Among 10 crystals of space group R32, a crystal is sought whose minimum direct gap is 6.53 eV, within 0.10 eV. Each candidate is calculated in turn with GLLB-SC, using GPAW. The structures used were those relaxed previously with PBEsol, a separate method. The mean atomic mass is already known for each candidate and is listed below.

```
candidate,mean atomic mass (u)
HfAl2PbO6,53.6
RbLiTa2O6,55.0
CaZrAl2O6,28.1
MgSnO3,38.2
CaHfAl2O6,36.9
BaZrAl2O6,37.9
SrY2TiO6,40.9
GaInS3,56.1
BaHfAl2O6,46.6
GaInO3,46.5
```

The choice is guided by earlier results for crystals of space group R32: in these, a higher mean atomic mass mostly accompanies a smaller minimum direct gap.

For the first candidate, HfAl2PbO6, the minimum direct gap is found to be 4.73 eV. Since the result is too low, SrY2TiO6 is chosen next for its lower mean atomic mass of 40.9 u. The result is 4.56 eV. With SrY2TiO6, the value moved the wrong way, despite the guide. The mean atomic mass does not account for everything, and further candidates are calculated. As the value is below the target, CaZrAl2O6 is tried next, having a lower mean atomic mass (28.1 u). It yields 6.51 eV. With the target at 6.53 eV, this result is close enough, and the search concludes with this crystal.